Here the question is which of 10 crystals of space group I4/mmm that contain copper reaches a density of 3.873 g/cm³, within 0.200 g/cm³. The candidates are calculated with PET-OMat-S in UPET, one at a time.

The mean atomic mass is already known for every candidate and is listed in the table below.

| candidate | mean atomic mass (u) |
|---|---|
| MgCu2S2 | 43.1 |
| Al3Cu | 36.1 |
| Nb2Cu3 | 75.3 |
| Tl2CuPb2O6 | 89.3 |
| CuSn4 | 107.7 |
| Zn4NiCu3 | 63.9 |
| SrCu2Ge2 | 72.0 |
| CaCu2Ge2 | 62.5 |
| CdCu2S2 | 60.7 |
| Mg4CuSe5 | 55.6 |

The choice is guided by earlier results for crystals of space group I4/mmm that contain copper. In these, a higher mean atomic mass mostly comes with a higher density.

The first candidate is SrCu2Ge2, with a density of 6.355 g/cm³. Too high. MgCu2S2, with a lower mean atomic mass of 43.1 u, comes next. It yields 4.535 g/cm³. This is above the target. A lower mean atomic mass should help. Al3Cu has a mean atomic mass of 36.1 u, and its result is 3.978 g/cm³. This matches the target within the tolerance, so this crystal is the one we were looking for.